# Choosing from crystals of two elements on the basis of density

Candidates are drawn from 9 crystals of two elements, and for each in turn the density is calculated with PBEsol in the unnamed code. The aim is a value of 9.4 g/cm³, within 0.3 g/cm³. For all candidates the mean atomic mass is available in advance:

| candidate | mean atomic mass (u) |
|---|---|
| VS (zinc blende) | 41.50 |
| HfIr3 (Cu3Au type) | 188.79 |
| LiC (Immm) | 9.48 |
| SnSe2 (CdI2 type) | 92.22 |
| SiS2 (Ibam) | 30.74 |
| FeB4 (Pnnm) | 19.82 |
| LuZn2 (Imma) | 101.91 |
| Fe4N (Pm-3m) | 47.48 |
| AlCu3 (Fm-3m) | 54.41 |

Within crystals of two elements, earlier work shows that a higher density is mostly found together with a higher mean atomic mass, and candidates are chosen accordingly. For AlCu3, the first candidate, the density comes out at 7.5 g/cm³. The value lies below the target, so LuZn2, whose mean atomic mass of 101.91 u is higher, is calculated next, giving 9.4 g/cm³. This crystal meets the target within the tolerance and is the one sought, found after two runs.